I search for the strain along [11-20] under uniaxial stress at which the density of Ta2WB6 (R-3m) comes to 12.537 g/cm³, accepting a deviation of 0.010 g/cm³. Each run is a PBEsol calculation in VASP 6.6.1. Runs are only possible at -2, -1, 0, +1 and +2 %.

Starting at −1 %, I get 12.645 g/cm³. With the value too high, I use the fact that stretching a crystal usually lowers its density and pick 0 % next. This gives 12.590 g/cm³. I draw a straight line through the last two results. It meets the target near +1.0 %, so I run at +1 %, the closest setting, and get 12.539 g/cm³. That is close enough to the target of 12.537 g/cm³, and I stop.